Among 11 crystals of space group P3m1, we look for one whose elastic constant C44 comes to 24 GPa, allowing 5 GPa. The elastic constant C44 is obtained with SevenNet-0 in SevenNet, candidate by candidate.

Earlier calculations give the mean nearest-neighbour distance of each candidate, as listed in the following table.

```json
[
  {"candidate": "ZrHfTiN3", "mean nearest-neighbour distance (Å)": 2.2137},
  {"candidate": "ScGaInAs3", "mean nearest-neighbour distance (Å)": 2.5728},
  {"candidate": "Al2Ga3InP6", "mean nearest-neighbour distance (Å)": 2.3925},
  {"candidate": "Hg4TeSe3", "mean nearest-neighbour distance (Å)": 2.7293},
  {"candidate": "AlCuO2", "mean nearest-neighbour distance (Å)": 1.8367},
  {"candidate": "ZrHfNbN3", "mean nearest-neighbour distance (Å)": 2.2364},
  {"candidate": "FeNiPt", "mean nearest-neighbour distance (Å)": 2.5148},
  {"candidate": "Cu2ICl", "mean nearest-neighbour distance (Å)": 2.4112},
  {"candidate": "Al2Cu2Au3Sn2", "mean nearest-neighbour distance (Å)": 2.6844},
  {"candidate": "MnCdTe2", "mean nearest-neighbour distance (Å)": 2.7736},
  {"candidate": "NiCu2Pt", "mean nearest-neighbour distance (Å)": 2.5472}
]
```

Among crystals of space group P3m1, a larger mean nearest-neighbour distance has mostly gone together with a lower elastic constant C44 in earlier results, and the search makes use of this. The search starts with Al2Cu2Au3Sn2. Its elastic constant C44 is 4 GPa. This is too low, so a crystal with a smaller mean nearest-neighbour distance comes next: ScGaInAs3, with 2.5728 Å. It gives 15 GPa. The linear estimate from the last two results is a mean nearest-neighbour distance of about 2.4815 Å. Closest to this among those left is FeNiPt at 2.5148 Å, giving 29 GPa. The crystal sought is therefore this one, found within the tolerance of the target after three runs.